Out of 10 crystals of space group Pm, the aim was to find one with a transverse speed of sound of 2.32 km/s, allowing 0.03 km/s. Candidates were calculated one after another with MACE-MPA-0 in MACE 0.3.16.

Earlier calculations had given the volume per atom for every candidate. These values are collected in the following table.

```
candidate     volume per atom (Å³)
Zn2CdSnO4                   14.674
Cs2Y2S3O                    27.298
Co2Ni2SiGe3                 13.060
TiRuWN3                     10.120
Ti3TaNbRu5                  15.088
Mg3Zn2CdO6                  12.991
HfTiNb4Mn2P4                14.653
Co2NiPtSi4                  12.668
TiNiPt2Si4                  14.616
IrRu2MoO8                   11.293
```

Among crystals of space group Pm, earlier results showed that the transverse speed of sound was mostly lower where the volume per atom was larger. The search followed this trend.

The first candidate was IrRu2MoO8, whose transverse speed of sound came out as 3.09 km/s. Since the last result was too high, a candidate with a larger volume per atom was taken. For Ti3TaNbRu5 (15.088 Å³), 2.31 km/s was obtained. The value was close enough to 2.32 km/s, and the search stopped with this crystal.